We want the density of SiC (zinc blende) at 3.280 g/cm³, within 0.008 g/cm³, and need the strain along [111] under uniaxial stress that gets us there. Method: r2SCAN, program: GPAW 26.7.0. The available settings are limited to -3, -1.5, 0, +1.5 and +3 %, and the answer must be sought among these.

At +1.5 % the first run comes out at 3.162 g/cm³. The value so far is too low. Since stretching a crystal usually lowers its density, the next run uses -1.5 %, which gives 3.242 g/cm³. The linear estimate says about -2.9 %. We ran the nearest available setting, -3 %, and got 3.281 g/cm³. That is within the tolerance, so the search stops here after three runs.